We look for a crystal with a density of 4.68 g/cm³ within 0.20 g/cm³ among 13 crystals that contain selenium. Each candidate gets its own PET-OMat-S calculation in UPET. We start from the known mean atomic mass of all candidates:

```
candidate	mean atomic mass (u)
Al6Se7 (P2_1/m)	55.0
Mg2GaCuSe4 (I-42m)	62.2
InCuSeS (C2)	72.3
Mg4Cd4Te5Se3 (Pm)	88.9
CaZn3SeS3 (P3m1)	51.4
MgCuSeS (Pmm2)	49.7
PtTeSe (P3m1)	133.9
Pb5Se3S2 (R-3m)	133.7
Ga2Se2S (Imm2)	65.9
Mg2ScSe3F (P-6m2)	49.9
VTl3Se4 (I-43m)	122.5
Cd4TeSe2S (P2/m)	95.9
Mg4Te3Se (P-6m2)	69.9
```

For crystals that contain selenium, earlier results link a higher mean atomic mass mostly to a higher density. We pick candidates with this in mind.

A first calculation for Ga2Se2S yields 4.31 g/cm³. That is too low, so we take a crystal with a higher mean atomic mass: InCuSeS, with 72.3 u. It gives 5.09 g/cm³. A linear estimate from the last two results suggests a mean atomic mass of roughly 68.9 u. The closest remaining candidate is Mg4Te3Se (69.9 u), which yields 4.59 g/cm³. The result satisfies the target 4.68 g/cm³, so the search ends here. It takes three runs.